At which biaxial strain in the (001) plane does the volume per atom of AlRu (CsCl type) come to 13.29 Å³, within 0.04 Å³? This was answered with PBE calculations in CP2K 2026.2. Runs were possible only at -2.4, -1.2, 0, +1.2 and +2.4 %.

The search started at 0 %, which gave 13.63 Å³.

The last value came out too high. As stretching a crystal usually gives it more volume, the appropriate side was clear, and −1.2 % produced 13.45 Å³.

From a straight line through the last two points, the target lay at about −2.3 %. A run at the nearest available setting, −2.4 %, returned 13.28 Å³.

The tolerance was met at this point, and the search for 13.29 Å³ was complete.